Search over strain along [001] under uniaxial stress for a given density of InP (zinc blende)

The aim is to find the strain along [001] under uniaxial stress at which the density of InP (zinc blende) reaches 4.630 g/cm³, within 0.004 g/cm³. This is determined from rev-vdW-DF2 calculations in CP2K 2026.2. Results can be obtained for -3, -1.5, 0, +1.5 and +3 %, and for no setting in between or beyond.

A first run at 0 % yields 4.589 g/cm³.

The last result is too low. Given that stretching a crystal usually lowers its density, the search moves to −1.5 %. This setting yields 4.609 g/cm³.

From a straight line through the two latest points, the target lies at about −3.1 %. At −3 %, the nearest setting, the result is 4.628 g/cm³.

This run is within the tolerance. No further settings are tried.